### Tuning SiC (zinc blende) to a wanted density by varying the biaxial strain in the (001) plane

We want the biaxial strain in the (001) plane at which SiC (zinc blende) has a density of 3.24 g/cm³, give or take 0.01 g/cm³. The runs below use PBE in VASP 6.6.1. The settings available are -3, -2, -1 and 0 %. No other values can be run.

The first run, at 0 %, gives 3.17 g/cm³. At this point the result is too low. The physics helps here: stretching a crystal usually lowers its density. So -1 % is the sensible next step, and it returns 3.21 g/cm³. Drawing a straight line through the last two points puts the target near -1.8 %. The closest setting I can use is -2 %, and it gives 3.26 g/cm³. Between -2 % and -1 % the result passes through 3.24 g/cm³, yet both land outside the tolerance. There is no setting in between to try. Of the two, -2 % comes closer, giving 3.26 g/cm³. Interpolating linearly, the target would be reached at roughly -1.6 %.